The task is to find, among 8 crystals that contain bismuth, a crystal whose band gap is 0.20 eV to within 0.05 eV. Candidates are computed one by one with HSE06 in the unnamed code. We take the structures as relaxed with r2SCAN, a separate method from the one behind the tabulated values.

We already have the mean atomic mass for all candidates. These values are listed here.

| candidate | mean atomic mass (u) |
|---|---|
| Sr2Mg3CdBi2Sb2 (Cm) | 102.20 |
| GeBi2Te4 (I-4m2) | 143.00 |
| SrMg2BiSb (P3m1) | 93.39 |
| InBi (wurtzite) | 161.90 |
| Sr2MgCd3Bi2Sb2 (Cm) | 119.83 |
| Sn3Bi (I-42d) | 141.28 |
| SrMgCdBiSb (P3m1) | 111.02 |
| InBi (zinc blende) | 161.90 |

We choose with a rule drawn from earlier results for crystals that contain bismuth: a higher mean atomic mass mostly means a smaller band gap.

1. We calculate Sr2MgCd3Bi2Sb2 first and obtain 0.57 eV.
2. Too high. The next candidate, GeBi2Te4, has a higher mean atomic mass (143.00 u) and gives 0.17 eV.

That matches 0.20 eV within the tolerance, so this crystal is the one sought, found after two runs.